The task is to find, among 11 crystals that contain manganese, one whose degree of spin polarisation near the Fermi level equals 73 % within 3 %. Calculations with PBE in the unnamed code are done one candidate at a time. The crystal structures had been relaxed beforehand with PBEsol.

We already know the mean atomic mass of all candidates. It is listed below.

```
candidate    structure  mean atomic mass (u)
Mn3Au2PtSb3       P3m1                124.35
Mn3PtRu2Sb3       P3m1                103.03
MnGaNi2        Heusler                 60.51
Mn3Ni2PtSb3       P3m1                 93.62
MnGaFeAs          P2_1                 63.86
MnFeNi6          Fm-3m                 57.87
MnCuTe2         P4/mmm                 93.42
Mn3Cu2PtSb3       P3m1                 94.70
LaMnZn2         P4/mmm                 81.15
Mn3Co2PtSb3       P3m1                 93.67
Mn7Co             Cmmm                 55.44
```

Earlier results suggest a rule that holds for crystals that contain manganese. Where the mean atomic mass is higher, the degree of spin polarisation near the Fermi level is mostly lower. We follow this rule in choosing candidates.

The starting candidate is MnFeNi6. The value obtained is 33 %. The value is too low. A lower mean atomic mass is called for, so Mn7Co comes next (55.44 u). The result is 74 %. The result matches the target of 73 %. This crystal is the one sought.